### Finding the biaxial strain in the (001) plane that gives TaNb3As2P2 (Cm) the wanted mean nearest-neighbour distance

I need the biaxial strain in the (001) plane at which TaNb3As2P2 (Cm) has a mean nearest-neighbour distance of 2.550 Å, with a tolerance of 0.002 Å. To find it I ran PBEsol calculations in GPAW at several settings. My runs are limited to -2, -1, 0, +1 and +2 %.

Starting point: 0 %, with a result of 2.540 Å. The value so far is too low. Since stretching a crystal usually moves its atoms apart, I moved to +1 %, which gave 2.551 Å. That meets the target within tolerance. I ended the search after two runs. By interpolation, the setting for exactly 2.550 Å is close to +0.91 %.